## The maximum zone-centre phonon frequency without LO shift of crystals that contain indium and the selection of a candidate

This section seeks, among 15 crystals that contain indium, one whose maximum zone-centre phonon frequency without LO shift is 331 cm⁻¹ within 10 cm⁻¹. Each candidate is calculated in turn with MACE-MPA-0 in MACE.

Listed in the following table is the mean nearest-neighbour distance of each candidate, as obtained in earlier calculations.

| candidate | structure | mean nearest-neighbour distance (Å) |
|---|---|---|
| AlIn3O6 | R3 | 2.01 |
| LiInSe2 | I-42d | 2.58 |
| Ga4In4As5N3 | P3m1 | 2.30 |
| Y3InN4 | R-3m | 2.42 |
| Mg2GaIn3O8 | R-3m | 2.06 |
| In3ClO4 | P4/mmm | 2.30 |
| Sc3InN | Pm-3m | 2.42 |
| Ti3InN4 | Pm-3m | 2.19 |
| YAl2InO6 | R32 | 1.97 |
| Ga4InP5 | I-4 | 2.41 |
| InAuO2 | P6_3/mmc | 2.11 |
| KSrIn3P4 | P-43m | 2.79 |
| In4As3P | I-42m | 2.62 |
| InTl2CuCl6 | P-3m1 | 2.70 |
| MgAlInO4 | R3m | 1.96 |

As earlier results for crystals that contain indium show, those with a larger mean nearest-neighbour distance tend to have a lower maximum zone-centre phonon frequency without LO shift, which serves as a guide in choosing candidates.

First, YAl2InO6 is calculated, giving a maximum zone-centre phonon frequency without LO shift of 708 cm⁻¹. Too high a result points to a larger mean nearest-neighbour distance, and In4As3P, at 2.62 Å, is calculated next, yielding 296 cm⁻¹. The last two results, joined by a straight line, point to a mean nearest-neighbour distance of about 2.56 Å. With 2.58 Å, LiInSe2 comes closest of the remaining candidates. Its result is 333 cm⁻¹. Since the result is close enough to the target of 331 cm⁻¹, this is the crystal sought, found after three runs.